The task is to find, among 8 crystals that contain cobalt, one with a volume per atom of 22.754 Å³ ± 0.500 Å³. The candidates are calculated one after another with rev-vdW-DF2 in VASP. The following table gives the known mean atomic mass of every candidate.

| candidate | structure | mean atomic mass (u) |
|---|---|---|
| AlCoAs2O6 | Pmm2 | 33 |
| CoSbH3 | Cmcm | 37 |
| CoGe | P2_13 | 66 |
| CoAuBi4 | C2/m | 182 |
| CoH2O2 | P-3m1 | 19 |
| CoAuAs4 | C2/m | 93 |
| CoAuSb4 | C2/m | 124 |
| FeCo3 | Pmm2 | 58 |

Among crystals that contain cobalt, earlier results show a common trend: the higher the mean atomic mass, the larger the volume per atom, in most cases. This trend directs the search.

We start with FeCo3, which gives 10.764 Å³.

Since the value falls short of the target, we turn to a crystal with a higher mean atomic mass, CoAuBi4 (182 u). Its result is 24.997 Å³.

Since the value exceeds the target, we turn to a crystal with a lower mean atomic mass, CoAuSb4 (124 u). Its result is 22.844 Å³.

With a result this close to 22.754 Å³, this crystal is the one looked for, and the search is complete.